# Finding the biaxial strain in its plane that gives MoTe2 (single layer) a wanted film height

This section searches for the biaxial strain in its plane that brings the film height of MoTe2 (single layer) to 3.576 Å, within 0.005 Å. All runs use PBEsol in GPAW. Only the settings 0, +1.2, +2.4 and +3.6 % are open to us for calculations.

The search starts at 0 %, where the result is 3.605 Å. I start at one end of the range, and the result is too high. This leaves settings on one side only. With +1.2 %, the value becomes 3.573 Å.

This meets the target of 3.576 Å within the tolerance, and the search finishes after two runs. An interpolation between the runs gives about +1.09 % as the setting for exactly 3.576 Å.